## Searching crystals of space group P3m1 for a target elastic constant C13

Among 12 crystals of space group P3m1, the aim is to find a crystal with an elastic constant C13 of 31 GPa, within 6 GPa. The calculations use PET-OMAD-S in UPET 0.3.1 and treat one candidate at a time. For each candidate, the formation energy is already known from earlier calculations and is given below.

| candidate | formation energy (eV/atom) |
|---|---|
| Sc2InN3 | −1.16 |
| Al3Ga2BP6 | −0.34 |
| InCuAu2Sn | −0.10 |
| Zr2HfCN2 | −1.68 |
| Ga2InSbN2 | −0.25 |
| TiWSeS | −0.66 |
| Ge2SnSe2S | −0.32 |
| HfTa4WC6 | −0.62 |
| Al3Ga3Sb2As4 | −0.26 |
| Be3Cd3Se5S | −0.61 |
| Pb2SeS | −0.41 |
| HfTi5CN5 | −1.79 |

Since earlier results for crystals of space group P3m1 show that those with a higher formation energy mostly have a lower elastic constant C13, the formation energy of each candidate offered a guide to where its elastic constant C13 would lie.

The first candidate is Sc2InN3, and its elastic constant C13 comes out as 93 GPa. This is too high, so a crystal with a higher formation energy is next: TiWSeS, whose formation energy is −0.66 eV/atom. It gives 130 GPa. The rule of thumb does not hold for TiWSeS, whose result moved away from the target. Other factors besides the formation energy play a part, and the search goes on. With the value too high, a candidate with a higher formation energy follows. Ga2InSbN2, whose formation energy is −0.25 eV/atom, gives 21 GPa. The last two results, joined by a straight line, point to a formation energy of about −0.29 eV/atom. Running Al3Ga3Sb2As4 (−0.26 eV/atom), the nearest remaining, gives 31 GPa. This matches the target of 31 GPa, so the search stops with this crystal.